Selection from films with (10-10) faces by electron affinity

Which of 11 films with (10-10) faces has an electron affinity of 3.626 eV within 0.090 eV? To answer this, the electron affinity was calculated candidate by candidate using PBE0@PBE in GPAW 26.7.0. All crystal structures were relaxed beforehand with PBE. Earlier calculations give the following values of the band gap for the candidates.

| candidate | crystal structure | film | band gap (eV) |
|---|---|---|---|
| C(10-10) | P6_3/mmc | 17.4 Å, H-capped | 3.22 |
| AlN(10-10) | wurtzite | 8.1 Å | 4.46 |
| Rb2SnF6(10-10) | P-3m1 | 21.4 Å | 8.20 |
| ZnTe(10-10) | wurtzite | 11.3 Å | 3.09 |
| SiC(10-10) | P6_3mc | 8.0 Å, H-capped | 4.42 |
| AlP(10-10) | wurtzite | 16.8 Å | 3.23 |
| GaP(10-10) | wurtzite | 6.7 Å | 2.97 |
| Cd3Te2S(10-10) | – | 12 Å, S at the surface | 2.31 |
| CdTe(10-10) | – | 12 Å, Te at the surface | 2.51 |
| ZnS(10-10) | P6_3mc | 11.1 Å | 2.75 |
| Al2GaB3P3N3(10-10) | P31m | 14.3 Å | 2.80 |

Among films with (10-10) faces, a larger band gap has mostly gone with a smaller electron affinity in earlier results, and the selection was made accordingly. The calculation for Cd3Te2S(10-10), taken first, yields 4.076 eV. Since the value exceeds the target, GaP(10-10) was taken next because of its larger band gap of 2.97 eV. The result is 3.154 eV. To raise the result, a candidate with a smaller band gap was selected: CdTe(10-10), with 2.51 eV. It gives 3.633 eV. The result matches the target of 3.626 eV within the tolerance, so this is the crystal sought.